The task was to identify which of 14 films with (110) faces has a maximum atomic spin moment of 0.89 μB within 0.10 μB. The maximum atomic spin moment was computed successively for individual candidates with PBEsol in VASP. All structures used here were relaxed beforehand with PBE. The following table gives the density of states near the Fermi level of the candidates, taken from earlier calculations.

\begin{tabular}{lrrr}
\hline
candidate & crystal structure & film & DOS within 0.2 eV of the Fermi level (states/eV per atom) \\
\hline
MnAl2Ni(110) & P4/mmm & 4.0 Å & 0.8 \\
CoNiPt2(110) & Pmmm & 8.7 Å & 1.3 \\
Fe3Ru2(110) & – & 10 Å, Ru at the surface & 1.2 \\
Ti2V3Fe5(110) & – & 10 Å, Ti at the surface & 0.9 \\
Ni2PdPt(110) & Pmmm & 8.7 Å & 1.7 \\
TiVGe4(110) & F222 & 8.6 Å & 0.6 \\
MnNiSb(110) & half-Heusler & 10.4 Å & 0.4 \\
FeCo(110) & CsCl type & 10.0 Å & 0.7 \\
TiCo(110) & CsCl type & 12.7 Å & 0.9 \\
BeFeNi2(110) & P4/mmm & 7.2 Å & 0.8 \\
Fe3C2(110) & I4/mmm & 8.0 Å & 0.7 \\
Al5Fe2Ni7(110) & – & 14 Å, Fe at the surface & 0.7 \\
MnNi2Ge(110) & Heusler & 8.2 Å & 0.7 \\
FeMo(110) & – & 9 Å, Fe at the surface & 1.1 \\
\hline
\end{tabular}

Earlier results establish a tendency within films with (110) faces: those with a higher density of states near the Fermi level mostly have a smaller maximum atomic spin moment. The candidates were chosen with this in mind.

We began with MnNiSb(110), for which the maximum atomic spin moment is 3.80 μB. With the value above the target, the search moved to CoNiPt2(110), a crystal with a higher density of states near the Fermi level (1.3 states/eV per atom), which gives 2.00 μB. As the result exceeds the target, we turned to a crystal with a higher density of states near the Fermi level, namely Ni2PdPt(110) (1.7 states/eV per atom), which yields 0.84 μB. The result lies within the tolerance, and this crystal is therefore the one sought.